### A search among crystals of space group P3m1 for a prescribed density

Which of 9 crystals of space group P3m1 has a density of 8.30 g/cm³, within 0.30 g/cm³? To answer this, the density is calculated candidate by candidate at the PBEsol level using VASP. For each candidate, the mean atomic mass is available in advance and is shown below.

```
candidate     mean atomic mass (u)
MoGeC2                        48.2
AlAuTe2                      119.8
YbMn2BiSb                    122.7
Ni3PtSiPb                    101.1
InAu2Pd                      153.8
Mg2TeS                        52.1
Ni5Pt3Si2Ge2                  90.0
In4Sb3As                     112.4
GaAs3N4                       43.8
```

Previous results for crystals of space group P3m1 reveal a positive correlation: those with a higher mean atomic mass mostly exhibit a higher density. This informs the order of evaluation.

The search starts with AlAuTe2, yielding 6.58 g/cm³.

Since the result lies below the target, the next candidate should have a higher mean atomic mass. The choice is YbMn2BiSb (122.7 u), giving 8.31 g/cm³.

The target is reproduced within the tolerance, and this crystal is accordingly selected.